Which of the crystals that contain silicon has the desired elastic constant C13?

Our goal is an elastic constant C13 of 108 GPa, within 3 GPa, and the candidates are 11 crystals that contain silicon. Each is calculated separately with PET-OMat-S using UPET 0.3.1.

The formation energy of every candidate is already known from earlier calculations, as the following table shows.

| candidate | structure | formation energy (eV/atom) |
|---|---|---|
| Si6SnPb | R3m | 0.2241 |
| Si14SnC | P-42m | 0.1051 |
| SiPb3 | P6_3mc | 0.4003 |
| Li2CdSiGe2 | R3m | -0.1041 |
| MnAl2Si | P6_3/mmc | -0.2796 |
| NiPdSiGe | Pmm2 | -0.3273 |
| MnSi2 | P4/mmm | -0.1071 |
| Si2Ge | I4_1/amd | 0.0179 |
| Ni2HgSi | P4/mmm | -0.1826 |
| CrRu3Si4 | R3 | -0.5201 |
| TiVSi | R3m | -0.0891 |

For crystals that contain silicon, earlier results suggest that the formation energy and the elastic constant C13 tend to move in opposite directions: a higher formation energy mostly comes with a lower elastic constant C13. This guides the choice of candidates.

Taking Si2Ge first, we obtain 48 GPa. That result is too low, so a crystal with a lower formation energy comes next: CrRu3Si4, whose formation energy is -0.5201 eV/atom. It gives 106 GPa. Because this result meets the target of 108 GPa within the tolerance, this crystal is the one the search was after.